The aim of this numerical experiment is to find, among 13 crystals that contain aluminium, one whose band gap is 2.5 eV within 0.1 eV. The band gap is calculated with PBEsol+U in VASP, one candidate at a time.

The following table lists the mean nearest-neighbour distance of each candidate, as known from earlier calculations.

```
candidate     structure  mean nearest-neighbour distance (Å)
AlGaCu2Te4          I-4                               2.5740
VAlS3               R32                               2.3933
ZnAlGa3CdO8         R3m                               1.9616
AlGaCu2O4          C2/m                               1.8561
ZnAl4CdO8         F-43m                               1.9364
ZnAl2Ga2CdO8       Imm2                               1.9485
MnAl          CsCl type                               2.5236
TiAl          CsCl type                               2.7334
ScAlCu2O4          C2/m                               1.8580
TiAlBi2O6        P4/mmm                               2.0688
VAlSe3              R32                               2.5341
AlRuBi2O6        P4/mmm                               2.0500
AlAuS2            I-42d                               2.3196
```

Earlier results for crystals that contain aluminium show that those with a larger mean nearest-neighbour distance mostly have a smaller band gap, and this guides the choice of the next candidate.

We begin with ZnAlGa3CdO8, and the calculation gives 2.3 eV.

This is too low, so the next candidate should have a smaller mean nearest-neighbour distance. We choose ZnAl2Ga2CdO8, whose mean nearest-neighbour distance is 1.9485 Å, and obtain 2.6 eV.

That agrees with the target of 2.5 eV closely enough, so this is the crystal in question, and the search stops.